Which of these 16 crystals that contain aluminium has a minimum direct gap of 3.0 eV, within 0.2 eV? I calculated the minimum direct gap with TPSS in VASP, one candidate at a time. I used structures that had already been relaxed with PBE.

This table gives the mean atomic mass of each candidate, known before the search.

| candidate | structure | mean atomic mass (u) |
|---|---|---|
| Al3InO6 | R3 | 29.2 |
| Al2GaSb3 | Imm2 | 81.5 |
| Al2AsP | R3m | 40.0 |
| La2AlBiO6 | P-6m2 | 61.0 |
| AlIn2Cu3O6 | C2/m | 45.3 |
| Al5Sb2P3 | R3m | 47.1 |
| AlIn4AsP4 | Cm | 68.5 |
| LaAl2BiO6 | I-42m | 49.8 |
| Al2In2SbAs2P | Pmm2 | 73.3 |
| AlGa2P3O12 | C2 | 25.1 |
| NaLiAl2O4 | Pc | 18.5 |
| LaYAl2O6 | R32 | 37.8 |
| AlIn3As2P2 | R3m | 72.9 |
| Al2CO | P-6m2 | 20.5 |
| LuAlGa2O6 | Cm | 43.7 |
| Al4As3P | P3m1 | 45.5 |

Earlier results for crystals that contain aluminium show that those with a higher mean atomic mass mostly have a smaller minimum direct gap. I used this to guide the choice.

The first candidate is Al4As3P, and its minimum direct gap comes out as 2.0 eV. To bring the value up I chose Al3InO6, with a lower mean atomic mass (29.2 u). It gives 3.7 eV. Linear estimate: mean atomic mass of about 35.9 u. Nearest candidate left: LaYAl2O6 (37.8 u), result 4.7 eV. LaYAl2O6 broke the rule of thumb, moving away from the target, so mean atomic mass is only a rough guide. The search continued. To bring the value down I chose LuAlGa2O6, with a higher mean atomic mass (43.7 u). It gives 3.0 eV. This crystal fits the target within the tolerance, and I stopped the search after four runs.